Using PBEsol in the unnamed plane-wave code, the density was calculated for one candidate at a time, to find which of 10 crystals of space group I4_1/amd reaches 17.70 g/cm³, within 0.40 g/cm³.

The candidates are listed below together with their mean atomic mass, which was already available.

```json
[
  {"candidate": "As2Te", "mean atomic mass (u)": 92.48},
  {"candidate": "TiAl2", "mean atomic mass (u)": 33.94},
  {"candidate": "Al", "mean atomic mass (u)": 26.98},
  {"candidate": "Rh", "mean atomic mass (u)": 102.91},
  {"candidate": "Hf", "mean atomic mass (u)": 178.49},
  {"candidate": "TiO2", "mean atomic mass (u)": 26.62},
  {"candidate": "Sb", "mean atomic mass (u)": 121.76},
  {"candidate": "ZrSiO4", "mean atomic mass (u)": 30.55},
  {"candidate": "W", "mean atomic mass (u)": 183.84},
  {"candidate": "K", "mean atomic mass (u)": 39.10}
]
```

Earlier results for crystals of space group I4_1/amd show that those with a higher mean atomic mass mostly have a higher density. This guides the choice of the next candidate.

The search begins with Sb, which gives 7.12 g/cm³. Too low, so we looked for a higher mean atomic mass. The choice is W, whose mean atomic mass is 183.84 u, and the result is 17.90 g/cm³. That matches the target of 17.70 g/cm³, and the search ends with this crystal.